The question is at which biaxial strain in the (0001) plane the mean nearest-neighbour distance of Si6Ge7Sn (R3) comes to 2.4716 Å, within 0.0008 Å. It was answered by calculations with GFN1-xTB using tblite 0.8.0. Results can be obtained at -0.8, 0, +0.8 and +1.6 %, and at no other settings.

Initially, a value of 2.4693 Å was obtained at +0.8 %.
The result up to this point was too low. This, together with the fact that stretching a crystal usually moves its atoms apart, led to +1.6 % being calculated next, and 2.4717 Å was obtained.
This lies within the tolerance, and the search was ended after two runs.
By interpolation between the runs, a value of exactly 2.4716 Å would be reached at about +1.567 %.